The search looks among 10 films that contain antimony for one with an ionisation energy of 4.3 eV, within 0.1 eV. Candidates are calculated one by one with PBEsol in VASP. For each candidate, the band gap is known from earlier calculations:

```
candidate	crystal structure	film	band gap (eV)
In5Sb3As2(11-20)	R3m	4.5 Å	1.19
Al4Ga2Sb3P3(11-20)	–	9 Å, P at the surface	0.60
Li3SbO4(100)	I4/mmm	6.2 Å	1.52
In5SbP4(11-20)	R3m	6.4 Å	0.46
In2SbAs(11-20)	P3m1	4.4 Å	1.50
AlIn2Sb3(11-20)	P3m1	9.1 Å	0.74
AlGaIn2Sb4(11-20)	P3m1	4.5 Å	1.36
Al2In3Sb4As(11-20)	R3m	4.4 Å	1.28
NaSb(001)	P2_1/c	16.4 Å	0.68
LiSbS2(001)	C2/c	8.2 Å	0.45
```

Earlier results for films that contain antimony show that those with a larger band gap mostly have a higher ionisation energy. This trend guided the choice of candidates.

NaSb(001) comes first and gives an ionisation energy of 3.4 eV. The result falls short of the target. AlGaIn2Sb4(11-20), whose band gap is larger at 1.36 eV, follows and gives 5.1 eV. Too high, so the search moves to a smaller band gap. AlIn2Sb3(11-20), with 0.74 eV, gives 4.7 eV. Closest result: AlIn2Sb3(11-20), with 4.7 eV. According to the results and the search rule, the wanted band gap lies between 0.68 eV and 0.74 eV. None of the untried candidates has a value there.